**Screening crystals that contain ruthenium by density of states near the Fermi level**

The question is which of 9 crystals that contain ruthenium has a density of states near the Fermi level of 0.828 states/eV per atom, within 0.030 states/eV per atom. I calculated the density of states near the Fermi level one candidate at a time with PBE in SIESTA.

The mean atomic mass is already known for every candidate, as listed below.

| candidate | structure | mean atomic mass (u) |
|---|---|---|
| BaSrRu2O6 | Fm-3m | 52.31 |
| NiIrRu2Ge2 | P-4m2 | 99.72 |
| AlNiAgRu | F-43m | 73.65 |
| Co3Ru3WMo | P-6m2 | 94.97 |
| Sr2RuBiO6 | P4/mmm | 58.13 |
| TaRuN | P4/nmm | 98.68 |
| NiRu3Si4 | R3 | 59.28 |
| TiCuRuW | P4mm | 99.08 |
| PtRhRu2 | P3m1 | 125.03 |

For crystals that contain ruthenium, earlier results show that those with a higher mean atomic mass mostly have a higher density of states near the Fermi level, so I used that to guide the choice.

The first run, on PtRhRu2, gives 1.316 states/eV per atom. This is too high, so a crystal with a lower mean atomic mass is next: Co3Ru3WMo, with 94.97 u. It gives 0.822 states/eV per atom. This crystal is the one I was searching for.